For Mg3Zn2O5 (R-3m), the question was at which share of Zn replaced by Cd its lattice parameter a would equal 3.041 Å, to within 0.006 Å. Runs with SevenNet-0 in SevenNet were made to answer it. The calculations were restricted to the settings 0, 25, 50, 75 and 100 %, and no other values were accessible.

At 100 %, the first run gave 3.149 Å. At the outermost setting the value was too high. This left the settings on one side only, and of these 75 % was taken next. It gave 3.127 Å. The change had been in the right direction but too small, so 50 % was tried next and gave 3.106 Å. Continuing in the same direction as the last step, a run at 25 % gave 3.072 Å. A linear estimate from the last two runs put the target at about 2 %, so the next run was made at the nearest available setting, 0 %. It gave 3.038 Å. Since this fell within the tolerance, the search stopped after five runs.